Finding a wanted surface energy among films that contain strontium

The task is to find which of 11 films that contain strontium has a surface energy of 0.517 J/m², within 0.030 J/m². The surface energy is calculated for one candidate at a time, with PBE in Quantum ESPRESSO 7.5.

The table below shows the mean nearest-neighbour distance for each candidate. These values come from earlier calculations.

| candidate | crystal structure | film | mean nearest-neighbour distance (Å) |
|---|---|---|---|
| SrCaCu2Sb2(11-20) | P-3m1 | 4.5 Å | 2.6894 |
| SrZrAl2Ge2(010) | Imm2 | 4.2 Å | 2.6701 |
| SrPtSi(001) | P2_13 | 13.1 Å | 2.6012 |
| SrBiBrO2(100) | Cmcm | 11.7 Å | 2.4205 |
| Sr2CoReO6(100) | I4/m | 11.2 Å | 2.0011 |
| Sr4Sb2O(100) | I4/mmm | 5.0 Å | 2.8176 |
| Sr2HfTiO6(100) | I4/m | 5.7 Å | 2.0267 |
| Sr2CuO3(100) | Immm | 7.1 Å | 2.0774 |
| K2Ba3Sr3(11-20) | R3m | 7.1 Å | 4.2512 |
| SrHg(110) | CsCl type | 11.4 Å | 3.3907 |
| SrTe(110) | rock salt | 4.8 Å | 3.1720 |

Earlier results for films that contain strontium show a trend. Those with a larger mean nearest-neighbour distance mostly have a lower surface energy. This guides the choice. The rule applies only to films that contain strontium.

SrCaCu2Sb2(11-20) is calculated first. Its surface energy is 0.728 J/m². The result is too high. Next comes SrHg(110), with a larger mean nearest-neighbour distance of 3.3907 Å. Its value is 0.496 J/m². That is the crystal looked for. No further candidates are needed.